Finding the pressure that sets the density of Ti2AlAuO6 (Pmm2)

Here the pressure is varied until the density of Ti2AlAuO6 (Pmm2) lies within 0.1 g/cm³ of 6.5 g/cm³. Every run uses PBEsol and the program Quantum ESPRESSO. We are restricted to the settings 0, 5, 10 and 15 GPa, since runs are possible at these and at no others.

At 0 GPa the calculation gives 5.1 g/cm³. Our value is too low at this stage. Since pressure raises the density, the next setting to try is 10 GPa, and it gives 6.5 g/cm³. This meets the target of 6.5 g/cm³ within the tolerance, and the search ends after two runs.